**A target volume per atom among crystals of space group P3m1 that contain lead**

Using MACE 0.3.16 and MACE-MPA-0, the volume per atom of 14 crystals of space group P3m1 that contain lead is calculated one candidate at a time until a value of 13.8 Å³ within 0.9 Å³ is found.

Known values of mean atomic mass for all candidates are given in the following table.

| candidate | mean atomic mass (u) |
|---|---|
| ZnPbS2 | 84.2 |
| Zn5PbTe5Se | 104.3 |
| SiSnPb4 | 162.6 |
| Co3NiSiPb | 78.5 |
| Hg5PbTe5Se | 160.6 |
| SnPb3C4 | 98.5 |
| MnPbAsP | 92.0 |
| HgPbS2 | 118.0 |
| Zr2HfPb3O9 | 75.1 |
| GeSnPb7C7 | 107.9 |
| Cd5PbTe5Se | 123.9 |
| SiGe2Pb | 95.1 |
| Zr2HfPb3S9 | 84.7 |
| Si5SnPbC5 | 43.9 |

A trend is known from earlier results for crystals of space group P3m1 that contain lead: a higher mean atomic mass mostly goes with a larger volume per atom. It is applied here to guide the choice.

For HgPbS2, the first candidate, a volume per atom of 31.7 Å³ is obtained. As the last value lies above the target, Si5SnPbC5, with a lower mean atomic mass of 43.9 u, follows. It yields 14.3 Å³. This is the crystal that was looked for. The search is concluded after two runs.